### Using the strain along [1-100] under uniaxial stress to reach a given volume per atom for SnS2 (CdI2 type)

At what strain along [1-100] under uniaxial stress does the volume per atom of SnS2 (CdI2 type) reach 22.61 Å³, to within 0.01 Å³? We answer this with calculations using PBE+D3(BJ) in VASP. The set of available settings is limited to -1, 0, +1 and +2 %.

We start at +2 %, which gives 22.70 Å³.

At this stage the value is too high. We know that stretching a crystal usually gives it more volume, so we move to +1 % and obtain 22.61 Å³. As this falls within the tolerance, we stop the search, having made two runs in total.